Which of 11 crystals that contain palladium has a shear modulus of 64.4 GPa, within 2.0 GPa? Calculations with SevenNet-l3i5 in SevenNet 0.13.0, one candidate at a time, can find out.

As a starting point, here is the formation energy of each candidate from earlier calculations.

| candidate | formation energy (eV/atom) |
|---|---|
| Ni3Pd (Pmmn) | 0.01 |
| EuAl9CoPd (P-6m2) | -0.44 |
| CuPd2Sn3 (R-3c) | -0.35 |
| Pd6SiGe2 (P-62c) | -0.58 |
| CoPdSi2Ge2 (R-3m) | -0.28 |
| PdPtSiGe (Pmc2_1) | -0.53 |
| HfPd4Ge (P-6m2) | -0.62 |
| FeCo2Pd (P2/m) | 0.06 |
| Mn3Pd (Cu3Au type) | 0.14 |
| ZnNiAgPd (Cm) | -0.08 |
| Ni4Pd (C2/m) | 0.03 |

For crystals that contain palladium, earlier calculations suggest that the shear modulus is mostly higher when the formation energy is higher. The choice of candidates follows that trend.

1. A calculation for CuPd2Sn3 opens the search and yields 14.0 GPa.
2. To bring the value up, a crystal with a higher formation energy is chosen: Mn3Pd, at 0.14 eV/atom. It gives 64.8 GPa.

That matches the target of 64.4 GPa, so this crystal is the one sought.